The task is to find the biaxial strain in the (001) plane at which SiGeN2O (P2_1) has a density of 3.79 g/cm³, within 0.01 g/cm³. The runs use PBEsol in Quantum ESPRESSO. Runs can be made only at -2.4, -1.2, 0, +1.2 and +2.4 %. Settings in between cannot be run.

The search begins at 0 %, with a result of 3.72 g/cm³.

Because stretching a crystal usually lowers its density and the current value is too low, the next setting to try is −1.2 %. This yields 3.79 g/cm³. The target was 3.79 g/cm³. This result is within the tolerance, so the search ends.